## Searching among crystals that contain cadmium for a given minimum direct gap

We look for a minimum direct gap of 2.144 eV, within 0.070 eV, among 14 crystals that contain cadmium. The candidates are calculated one after the other with optB88-vdW, run in VASP 6.6.1. These results rest on structures relaxed with PBEsol, which is another method than the one used here.

The table below gives the mean atomic mass of each candidate, which is known in advance.

```
candidate           mean atomic mass (u)
Cd2Sn2SeS3 (Cm)                     79.7
HfCdB2O6 (R-3)                      40.9
Cd3SeS2 (P3m1)                      80.1
Mg2Cd2SO3 (P4/mmm)                  44.2
CdTiO3 (R-3c)                       41.7
Cd4SiGeO8 (I-4)                     48.5
MgCdSe2 (P3m1)                      73.7
Cd2SeS (P3m1)                       84.0
Cd5PbSe3S3 (Cm)                     91.9
CdSnO3 (R-3)                        55.8
Cd4HgS5 (Imm2)                      81.1
Cd5TeSe2S2 (I-4m2)                  91.2
CdSe (wurtzite)                     95.7
Cd6Te5Se (P3m1)                    116.0
```

For crystals that contain cadmium, earlier results suggest a pattern. Where the mean atomic mass is higher, the minimum direct gap is mostly smaller. We let this guide the search.

1. First in line is HfCdB2O6. The calculated minimum direct gap is 4.642 eV.
2. Too high. To bring the value down, we move to a higher mean atomic mass. The next candidate is Cd5PbSe3S3 with 91.9 u, and it gives 1.165 eV.
3. A straight line through the last two results puts the target at a mean atomic mass of about 77.5 u. Of the crystals left, Cd2Sn2SeS3 comes nearest, with 79.7 u. It gives 0.638 eV.
4. This is a setback. Cd2Sn2SeS3 lands further from the target, contrary to the rule of thumb, which shows that the mean atomic mass is not the only factor. We keep searching. We are below the target, so the next crystal should have a lower mean atomic mass. Cd4SiGeO8 fits, with 48.5 u, and gives 1.438 eV.
5. That is too low, so next we pick a crystal with a lower mean atomic mass: CdTiO3, at 41.7 u. It gives 2.147 eV.

That value is near enough to the target, and we stop here with this crystal.